**A search among crystals of three elements for a crystal with a given minimum optical phonon frequency**

Among 8 crystals of three elements, we seek one whose minimum optical phonon frequency equals 86 cm⁻¹ within 7 cm⁻¹. The minimum optical phonon frequency is computed with PBEsol in VASP, for a single candidate per run.

The following table gives, for each candidate, the volume per atom as found in earlier calculations.

```
candidate  structure  volume per atom (Å³)
TiSi5N8        F-43m                 8.747
NiBiO3           R3c                11.101
Rb4Br3Cl       Im-3m                32.802
TiInAg2      Heusler                17.505
MgCdO2          Pmmn                11.284
MgZnSe2       P6_3mc                24.264
Li2SiN2       I4/mmm                13.641
ZnCo2As      Heusler                11.632
```

The choice is guided by earlier results for crystals of three elements. In those, crystals with a larger volume per atom mostly show a lower minimum optical phonon frequency.

We start with Rb4Br3Cl and obtain a minimum optical phonon frequency of 25 cm⁻¹. Too low. The next candidate should have a smaller volume per atom, so we take MgZnSe2, whose volume per atom is 24.264 Å³. Result: 34 cm⁻¹. Since we are below the target, we move to a smaller volume per atom. TiInAg2, at 17.505 Å³, gives 112 cm⁻¹. After three runs, the search comes to an end without finding the crystal. With a target of 86 cm⁻¹, the results and the guiding rule narrow the volume per atom to the range from 17.505 Å³ to 24.264 Å³. None of the candidates not yet computed lies inside it. The result closest to the target was that of TiInAg2, at 112 cm⁻¹.